Setting the biaxial strain in the (001) plane for a target band gap in AlBN2 (P-4m2)

Which biaxial strain in the (001) plane brings the band gap of AlBN2 (P-4m2) to 4.26 eV, give or take 0.02 eV? Runs with HSE06@PBE in GPAW 26.7.0 settle it. These calculations start from structures that had already been relaxed with PBEsol. The available runs cover 0, +1.5, +3 and +4.5 % and nothing in between.

At +3 %, the first calculation yields 4.21 eV. That is too low, and a single run does not show which way to go, so a second run follows at +1.5 %. It gives 4.32 eV. No setting reaches the target of 4.26 eV. It lies between the results for the neighbouring settings +1.5 % and +3 %, but neither is within the tolerance. The closer of the two is +3 %, with 4.21 eV, and a straight line between the two results meets the target at about +2.3 %.